### SrHF (half-Heusler): volume per atom against biaxial strain in the (001) plane

Which biaxial strain in the (001) plane brings the volume per atom of SrHF (half-Heusler) to 16.19 Å³? We accept results within 0.03 Å³. Each run is done with VASP 6.6.1 at the PBEsol level. Runs can be done at -1.5, -0.75, 0, +0.75 and +1.5 % and nowhere else. Any answer has to come from one of these settings.

We start at -1.5 %. The result is 15.71 Å³.
The search stands at a value that is too low. It is known that stretching a crystal usually gives it more volume. Following that, the next setting is -0.75 %. It gives 15.87 Å³.
The last two runs suggest, by a straight line, a setting of about +0.75 %. The closest we can use is +0.75 %. It gives 16.18 Å³.
The result falls within the tolerance. The search is done, with three runs in total.